Among 10 crystals of space group Pm, the aim is a minimum direct gap of 1.81 eV within 0.09 eV. Candidates are calculated one after another with revPBE in SIESTA 5.4.2. Before these calculations, all structures had been relaxed with PBE. The mean atomic mass, already known, is listed for each candidate below.

| candidate | mean atomic mass (u) |
|---|---|
| Si2GeSn3N8 | 43 |
| ScAlGa2N4 | 33 |
| TaNbV2O10 | 38 |
| KNaTe2H2 | 53 |
| KNaH2Se2 | 37 |
| ZrHfTi2O8 | 41 |
| Si3Ge3N8 | 30 |
| Al3InSb4 | 85 |
| Si2GeN4 | 26 |
| KNaH2S2 | 21 |

Earlier results for crystals of space group Pm show that those with a higher mean atomic mass mostly have a smaller minimum direct gap. This guides the choice of candidates. The first candidate is Si2GeSn3N8, with a minimum direct gap of 1.12 eV. The next candidate, Si3Ge3N8, has a lower mean atomic mass (30 u), as the last result was too low. It gives 3.25 eV. Next is TaNbV2O10, with a mean atomic mass of 38 u, closest among the remaining candidates to the estimate of 39 u from a straight line through the last two results. It gives 1.77 eV. With this crystal found, the search is complete after three runs.